Search for the biaxial strain in the (0001) plane at which SnS2 (CdI2 type) reaches a target volume per atom

The volume per atom of SnS2 (CdI2 type) is to reach 22.26 Å³, within 0.05 Å³, by choice of the biaxial strain in the (0001) plane. Runs use PBE+D3(BJ) in VASP 6.6.1. No settings other than -2, -1, 0, +1 and +2 % are available for runs.

At -2 % the result is 21.99 Å³.

The value so far is too low. Since stretching a crystal usually gives it more volume, the next run uses 0 %, which gives 22.51 Å³.

By a straight line through the last two runs, the target lies near -1.0 %. At -1 %, the nearest available setting, the result is 22.26 Å³.

That is close enough to the target, so the search stops here.